For SnS2 (Fd-3m), the pressure giving a lattice parameter a of 10.21 Å (within 0.01 Å) is determined by HSE06 calculations in VASP 6.6.1. Calculations are available only at 0, 1, 2 and 3 GPa.

At 0 GPa, the first run yields 10.41 Å. The result so far is too high. The search continues on the side indicated by the fact that pressure usually shortens the lattice parameters, with 2 GPa giving 10.27 Å. The last two runs, joined by a straight line, point to about 2.9 GPa. The nearest setting, 3 GPa, gives 10.21 Å. This is within tolerance of the target, 10.21 Å, and the search ends after three runs.